## Finding the strain along [100] under uniaxial stress that gives Co4Cu (Cm) a chosen density

In this search, the setting that changes is the strain along [100] under uniaxial stress, and the goal is a density of 8.946 g/cm³ for Co4Cu (Cm), within 0.004 g/cm³. All runs use SevenNet-0 in SevenNet. It helps to keep in mind that the calculations cover just -3, -2, -1 and 0 %, and nothing beyond these settings.

A first calculation at -3 % yields 9.002 g/cm³.

It is known that stretching a crystal usually lowers its density. Because the result obtained so far is too high, the next run uses -1 %, and it yields 8.947 g/cm³.

This is close enough to the target of 8.946 g/cm³, so the search stops after two runs.